**Density of CoRuSiGe (P4mm) as a function of biaxial strain in the (110) plane**

We seek the biaxial strain in the (110) plane at which CoRuSiGe (P4mm) has a density of 8.48 g/cm³, to within 0.02 g/cm³. The density is calculated with MACE-MPA-0 using MACE 0.3.16. Consider only -3, -2, -1 and 0 %, since runs at any other setting are not possible here.

At 0 %, the calculation yields 8.22 g/cm³. The current result is too low. It is known that stretching a crystal usually lowers its density. The search therefore moves to -2 %, which gives 8.48 g/cm³. This lies within the tolerance, and the search ends.